## Selection by minimum direct gap from crystals that contain indium

This section searches 10 crystals that contain indium for a minimum direct gap of 2.757 eV ± 0.100 eV. Calculations use SCAN in VASP, one candidate at a time. Crystal structures were relaxed with PBE before these calculations.

Each candidate is listed with its known mean atomic mass.

```
candidate           mean atomic mass (u)
Al5Ga2InN8 (P-42m)                 31.33
Y2ScInO6 (R3)                      43.36
ScAl2InN4 (P-42m)                  33.72
AlGaIn2O6 (P-6m2)                  42.23
GaIn3BN5 (R3m)                     49.50
Al2In2BN5 (R3m)                    36.44
AlGaIn2O6 (Cm)                     42.23
AlGaInN3 (P3m1)                    42.26
GaInO3 (R32)                       46.51
InAgS2 (R-3m)                      71.70
```

Trend used for selection, valid for crystals that contain indium: a higher mean atomic mass usually goes with a smaller minimum direct gap, according to earlier results. The first candidate is AlGaInN3. Its minimum direct gap is 1.087 eV. The value is too low. Al5Ga2InN8, whose mean atomic mass is lower at 31.33 u, is calculated next and gives 2.813 eV. This is the crystal being searched for, and the search ends.